The question was at which pressure the mean nearest-neighbour distance of HgPbS2 (R3m) reaches 2.740 Å, to within 0.003 Å. I've tried to answer it with r2SCAN+D3(BJ) calculations in VASP. I should mention that I'm limited to 0, 1.5, 3, 4.5 and 6 GPa, and runs at any other setting aren't possible.

The first run, at 0 GPa, gave 2.804 Å. So far the value had come out too high. As pressure usually brings the atoms closer together, the sensible next step was 1.5 GPa, and that run gave 2.790 Å. Fitting a straight line to the last two runs points to about 6.9 GPa. The run at 6 GPa, as close to that as the settings allow, gave 2.741 Å. That falls within the tolerance, so no further runs were needed.